A search was made for the pressure that brought the lattice parameter c of Al2PN (P3m1) to 5.5925 Å, within 0.0070 Å, using calculations with LDA in VASP. Only the settings 0, 5, 10 and 15 GPa were accessible to the calculations.

At 0 GPa, the initial calculation yielded 5.7371 Å. The current value was too high, and because pressure usually shortens the lattice parameters, the search turned to the side this implied. At 10 GPa the result was 5.6310 Å. A linear estimate put the target at approximately 13.6 GPa. The closest setting that could be used was 15 GPa, where the result was 5.5877 Å. As this was within the tolerance, the search stopped at that point.